Determination of the biaxial strain in the (001) plane that sets the volume per atom of CdTe (zinc blende)

For CdTe (zinc blende), the biaxial strain in the (001) plane is varied until the volume per atom equals 33.9 Å³ within 0.1 Å³. Each run uses PBEsol in ABINIT. Only the settings -1.5, -0.75, 0, +0.75 and +1.5 % are accessible to the calculations.

At 0 %, the first calculation yields 34.2 Å³. With the result too high, the search turns to the side indicated by physics: stretching a crystal usually gives it more volume. Accordingly, -0.75 % is run next and returns 34.1 Å³. Fitting a straight line to the last two results puts the target near -2.25 %. The run is made at -1.5 %, the nearest available setting, and gives 33.9 Å³. That lies within the tolerance, so no further run is needed. Total: three runs.